Finding the biaxial strain in the (11-20) plane that gives Al2AsP (R3m) a chosen band gap

We seek the biaxial strain in the (11-20) plane at which Al2AsP (R3m) has a band gap of 1.15 eV, to within 0.01 eV, and determine it with AM05 calculations in ABINIT. The geometry of each crystal comes from an earlier relaxation with PBEsol, which is a different method from the one used here. We are restricted to the settings 0, +0.5, +1 and +1.5 %, since these are the only ones for which calculations can be run.

Starting at +1 %, we find 1.18 eV. This is too high, and a single run does not tell us in which direction to move, so a second run is made at +0.5 %. It gives 1.22 eV. Drawing a straight line through the last two results, we expect the target at about +1.38 %. The closest setting we can use is +1.5 %. It gives 1.15 eV. That is within the tolerance, and the search stops here.